**Selecting among crystals that contain indium by their band gaps**

Which of 11 crystals that contain indium reaches a band gap of 3.16 eV within 0.10 eV? I address this with GAM calculations in VASP, one candidate after another.

The table gives the mean nearest-neighbour distance of every candidate, as obtained in earlier calculations.

```
candidate    structure  mean nearest-neighbour distance (Å)
Na2InH4ClO4     P4/nmm                               1.4177
InGaZnO4           R3m                               2.0264
In2CuAgS4          I-4                               2.4669
InCo4Sn2Sb      I4/mmm                               2.5409
Zr6In2Ni         P-62m                               2.8815
InNi6Sn          P-6m2                               2.5827
GaIn6P7             R3                               2.5089
In2Co6CN         Fm-3m                               2.0852
Na2InH4O4F      P4/nmm                               1.3653
Na2InH4BrO4     P4/nmm                               1.4359
Na2InH4IO4      P4/nmm                               1.4598
```

In earlier results for crystals that contain indium, candidates with a larger mean nearest-neighbour distance mostly showed a smaller band gap. I choose the next candidate accordingly. For the first candidate, Na2InH4ClO4, the calculation gives 3.38 eV. Since the value is too high, the next candidate should have a larger mean nearest-neighbour distance. I take Na2InH4BrO4 (1.4359 Å), which yields 3.10 eV. This crystal matches the target of 3.16 eV within the tolerance, so it is the one I was looking for. The search took two runs.